Using rev-vdW-DF2 in CP2K, we search for the biaxial strain in the (0001) plane that gives ZrIN (R-3m) a volume per atom of 21.000 Å³, within a tolerance of 0.020 Å³. Keep in mind that the runs are limited to -1.5, -1, -0.5 and 0 %.

A first run at -1.5 % comes out at 20.846 Å³. The current value is too low. From physics, stretching a crystal usually gives it more volume, so the search moves on to -0.5 %. The result is 21.156 Å³.

Drawing a straight line through the last two results, we expect the target at about -1.00 %. At -1 %, the nearest setting we can use, the result is 21.003 Å³. This lands close enough to 21.000 Å³, and we stop.